The goal is to find, among 10 crystals of space group C222, one with a band gap of 2.13 eV ± 0.20 eV. Each candidate is calculated with WC in Quantum ESPRESSO 7.5. Structures come from an earlier relaxation with PBE. The table below lists the known mean atomic mass for every candidate.

\begin{tabular}{lr}
\hline
candidate & mean atomic mass (u) \\
\hline
ZrSi3O8 & 25.3 \\
ZrHf3O8 & 62.9 \\
In8AuPd & 122.2 \\
Ta2NbSi6 & 69.3 \\
In8NiAu & 117.4 \\
ZrTi3O8 & 30.2 \\
Hf2GeO6 & 58.4 \\
CsRbK2Br2N2O16 & 30.8 \\
ZrGe3O8 & 36.4 \\
In8AgAu & 122.3 \\
\hline
\end{tabular}

Among crystals of space group C222, a higher mean atomic mass has mostly gone with a smaller band gap in earlier results. The search uses this to pick candidates. For In8AgAu, the first candidate, the calculated band gap is 0.00 eV. The result is below the target. We move to a lower mean atomic mass and try Ta2NbSi6 (69.3 u), which gives 0.00 eV. Since the value is too low, we choose ZrSi3O8, whose mean atomic mass is lower at 25.3 u. The result is 4.21 eV. From a linear estimate, the target lies at a mean atomic mass of about 47.0 u. Among the candidates left, ZrGe3O8 is closest with 36.4 u, giving 2.21 eV. This is the crystal the search was looking for.